### Finding the biaxial strain in the (001) plane at which CsClO4 (F-43m) reaches a target density

The task is to bring the density of CsClO4 (F-43m) to 2.851 g/cm³, within 0.005 g/cm³, by changing the biaxial strain in the (001) plane. Each run is a PBE calculation in VASP 6.6.1. The choice is limited to 0, +0.8, +1.6 and +2.4 %. A run at a setting in between is not possible.

We begin with 0 % and obtain 2.922 g/cm³.
From physics we know that stretching a crystal usually lowers its density. The current value is too high, so we move to +0.8 %. The result is 2.888 g/cm³.
We draw a straight line through the last two results. It meets the target near +1.67 %. We run at +1.6 %, the closest setting, and get 2.853 g/cm³.
It is within the tolerance. So three runs were enough to reach the target.